Aim: among 12 films with (010) faces that contain sulfur, find one with an electron affinity of 3.78 eV, within 0.06 eV. Candidates are calculated one by one with PBEsol in VASP 6.6.1. Earlier calculations give the following band gap for the candidates.

| candidate | crystal structure | film | band gap (eV) |
|---|---|---|---|
| MgCd3S4(010) | P2_1/m | 3.8 Å | 1.225 |
| Mg2SeS(010) | Pmmn | 10.6 Å | 2.030 |
| AlAgSeS(010) | Cc | 4.1 Å | 2.538 |
| Hg2SeS(010) | Cm | 4.3 Å | 1.458 |
| Zn3SeS2(010) | Imm2 | 11.6 Å | 1.973 |
| MgZn3SeS3(010) | Cm | 3.9 Å | 3.118 |
| ZrTiS4(010) | P2_1/m | 5.5 Å | 0.496 |
| Sb4AsPS4(010) | Cm | 5.9 Å | 0.497 |
| GaAgSeS(010) | Cc | 4.1 Å | 2.342 |
| Pb4Te2SeS(010) | C2/m | 4.4 Å | 1.324 |
| MgZn2CdS4(010) | Cm | 5.9 Å | 2.581 |
| BaSnS2(010) | P2_1/c | 6.0 Å | 1.945 |

Among films with (010) faces that contain sulfur, those with a larger band gap have mostly had a smaller electron affinity in earlier results. The choice follows this trend. First run on ZrTiS4(010): 5.64 eV. The result is too high. The next candidate is GaAgSeS(010), with a larger band gap of 2.342 eV. It gives 3.78 eV. That matches the target within tolerance. The search ends with this crystal.